This section looks for the biaxial strain in the (001) plane that gives ZrTiGe2 (Pmma) a density of 6.94 g/cm³, allowing a tolerance of 0.01 g/cm³. The calculations were carried out with PBEsol in VASP 6.6.1. In practice, runs were possible at the following settings and no others: -2, -1, 0, +1 and +2 %.

I started at 0 %, which gives 6.88 g/cm³.

It is known that stretching a crystal usually lowers its density. As the result up to this point was too low, this pointed towards −1 %, which gave 6.94 g/cm³. This is close enough to 6.94 g/cm³ to meet the tolerance, and so the search ended.